The goal is a crystal with a volume per atom of 23.963 Å³, within 0.500 Å³. The candidates are 11 crystals of space group R-3m. We compute them one after another with MACE-MPA-0 in MACE. Each candidate is listed with its known mean atomic mass.

```
candidate   mean atomic mass (u)
Al3Co                      34.97
Cd3HgSe4                  106.71
ZnCdCu8O10                 42.31
LaNi2Si                    71.10
Zn4CdTe4Se                 96.33
LuNbC2                     72.97
Eu2Al3Ga                   75.76
MgTi4O8                    26.44
Mg3Cd2O5                   37.77
Y3InN4                     54.70
Ca3Zn2O5                   33.10
```

In earlier results for crystals of space group R-3m, a higher mean atomic mass usually accompanies a larger volume per atom. Candidates are chosen with this in mind.

We compute LuNbC2 first and obtain 12.800 Å³.

Since the value is below the target, we try Cd3HgSe4, with a higher mean atomic mass of 106.71 u. This gives 23.959 Å³.

Cd3HgSe4 meets the target with 23.959 Å³. The search took two runs.